# Search for the shear strain between [100] and [001] that gives SnO2 (rutile) the wanted mean nearest-neighbour distance

For SnO2 (rutile), the shear strain between [100] and [001] was sought at which the calculated mean nearest-neighbour distance equals 2.0555 Å within 0.0006 Å. All runs used PBEsol in VASP. Only the settings 0, +1.5, +3 and +4.5 % were accessible in the calculations.

At 0 %, the initial value is 2.0673 Å.

At the outermost setting the value already exceeded the target, which leaves settings on one side only. Of these, +1.5 % is run next, with a result of 2.0670 Å.

Since the previous step helped but fell short, +4.5 % is tried next and gives 2.0556 Å.

This lies within the tolerance, so the search ends here.